### Locating a required elastic constant C11 among crystals of space group P-3m1

Target: an elastic constant C11 of 448.43 GPa ± 10.00 GPa. Candidates: 10 crystals of space group P-3m1. Method: PBE, VASP 6.6.1, one candidate per run. Values of volume per atom from earlier calculations are given for all candidates in the table below.

```
candidate,volume per atom (Å³)
Gd2O3,14.47
Nb2Mn,15.61
CeCuGeH,15.68
CaMg2Sb2,28.87
Ta2VC3,10.54
SrMg2Sb2,30.81
SiSn,27.83
ScInCu2O4,13.67
BaSr2TiSn2O9,13.58
BaMg2Sb2,33.05
```

Earlier results for crystals of space group P-3m1 show that those with a larger volume per atom mostly have a lower elastic constant C11. This guides the choice of candidates. Gd2O3 is calculated first, giving an elastic constant C11 of 227.13 GPa. Since the value lies below the target, Ta2VC3 is chosen for its smaller volume per atom of 10.54 Å³. Its result is 571.01 GPa. A straight line through the last two results puts the target at a volume per atom of about 11.94 Å³. Of the remaining candidates, BaSr2TiSn2O9 (13.58 Å³) comes nearest, and it gives 269.26 GPa. Search concluded without a match. On the results so far and the selection rule, the sought crystal should have a volume per atom between 10.54 Å³ and 13.58 Å³, yet none of the remaining candidates falls within that interval. The closest value obtained was that of Ta2VC3, at 571.01 GPa.